Which of 9 crystals that contain gallium has a mean nearest-neighbour distance of 2.59 Å, within 0.01 Å? The mean nearest-neighbour distance is calculated with MACE-MPA-0 in MACE, one candidate at a time.

For every candidate the mean atomic mass is known in advance. It is given in the table below.

```
candidate,structure,mean atomic mass (u)
Al2Ga3InSb4As2,Cm,84.57
AlGa2InSb4,Cm,96.04
AlGa2InAs4,Cm,72.62
Ga3Co,P4_2/mnm,67.03
Al2Ga2As3P,R3m,56.14
Al2GaInSb4,Cm,90.69
Ga5InAs6,Cm,76.08
AlGaPN,Cm,35.42
Ga2In3As2P3,R3m,72.67
```

In previous results for crystals that contain gallium, the mean nearest-neighbour distance is mostly larger when the mean atomic mass is higher. That trend guides which candidate to try.

1. The search begins with Ga3Co, whose mean nearest-neighbour distance is 2.36 Å.
2. Since the value lies below the target, we take Al2GaInSb4, whose mean atomic mass is higher at 90.69 u. Its result is 2.70 Å.
3. Through the last two results a straight line suggests a mean atomic mass near 83.04 u. Al2Ga3InSb4As2, at 84.57 u, is the nearest of the remaining candidates and gives 2.59 Å.

Since this lies within the tolerance, the search ends with this crystal.